## B2SbAs (P-4m2): solving for the share of As replaced by P at a wanted lattice parameter a

For B2SbAs (P-4m2), I searched for the share of As replaced by P that gives a lattice parameter a of 3.46 Å within 0.01 Å, using PBEsol in Quantum ESPRESSO 7.5. Only 0, 25, 50, 75 and 100 % can be run, and nothing in between.

Starting at 0 % gives 3.54 Å.

Result of the first run is too high, and it was taken at the outermost setting. The search therefore continues on the only side left, with 50 %, giving 3.48 Å.

Fitting a line through the last two results puts the target near 67 %. I ran the nearest setting, 75 %: 3.46 Å.

This meets the target within the tolerance. Total: three runs.